Searching crystals of space group R-3 for a target minimum direct gap

Among 10 crystals of space group R-3, we looked for a minimum direct gap of 5.838 eV, within 0.100 eV. The minimum direct gap was computed with rSCAN in VASP for one candidate at a time.

Earlier calculations provide the volume per atom for all candidates. The table lists them.

\begin{tabular}{lr}
\hline
candidate & volume per atom (Å³) \\
\hline
Li2MgC2O6 & 8.95 \\
Ti2SnPbO6 & 15.48 \\
MgAg2C2O6 & 10.94 \\
La2SnPbO6 & 15.94 \\
CaSnB2O6 & 10.95 \\
Na2MgC2O6 & 10.21 \\
Sc2SnPbO6 & 14.13 \\
SnPbBi2O6 & 16.29 \\
CaSnO3 & 13.39 \\
Ba2LaSbO6 & 16.06 \\
\hline
\end{tabular}

For crystals of space group R-3, earlier results show that the minimum direct gap is mostly smaller where the volume per atom is larger. The search made use of this. We began with Sc2SnPbO6, which gives 3.786 eV. The value is too low. The next candidate, Na2MgC2O6, has a smaller volume per atom of 10.21 Å³ and gives 5.314 eV. To raise the result, we chose Li2MgC2O6, whose volume per atom is smaller (8.95 Å³). This gives 5.904 eV. The result lies within the tolerance. This crystal is the one sought for a target of 5.838 eV, found after three runs.